For 10 crystals that contain phosphorus, the question is which one has a minimum direct gap of 2.776 eV, give or take 0.080 eV. The minimum direct gap of each candidate is calculated in turn with PBE in ABINIT 10.8.3. The geometries come from an earlier relaxation with PBEsol.

The mean atomic mass is already known for every candidate and is listed below.

\begin{tabular}{lrr}
\hline
candidate & structure & mean atomic mass (u) \\
\hline
AlP & wurtzite & 29 \\
Ca3PH3 & Pm-3m & 22 \\
Al2SbP & R3m & 52 \\
AlIn3As3P & P3m1 & 78 \\
AlInAsP & Pmm2 & 62 \\
B2PN & R3m & 17 \\
B4SbAsP2 & Cm & 38 \\
Al6PN5 & Cm & 22 \\
Ga2InB2P5 & I-4m2 & 43 \\
GaP & zinc blende & 50 \\
\hline
\end{tabular}

Guided by earlier results for crystals that contain phosphorus, the search assumes that a higher mean atomic mass mostly means a smaller minimum direct gap. The search begins with AlIn3As3P, which gives 0.303 eV. Too low. The search turns to Ca3PH3, whose mean atomic mass of 22 u is lower, and finds 2.733 eV. With this result, the search has found its crystal.